### The biaxial strain in the (001) plane at which NbGa3 (I4/mmm) reaches a target mean nearest-neighbour distance

The task is to set the biaxial strain in the (001) plane so that the mean nearest-neighbour distance of NbGa3 (I4/mmm) is 2.65 Å, give or take 0.01 Å. We use PBEsol calculations in GPAW. Only the following settings are possible for the runs: -1.5, -0.75, 0, +0.75 and +1.5 %.

The first run is at 0 %. It gives 2.67 Å.

It is known that stretching a crystal usually moves its atoms apart. The current value is too high, so the next setting was −0.75 %. This run gave 2.65 Å.

So the target of 2.65 Å is met within the tolerance. It took two runs.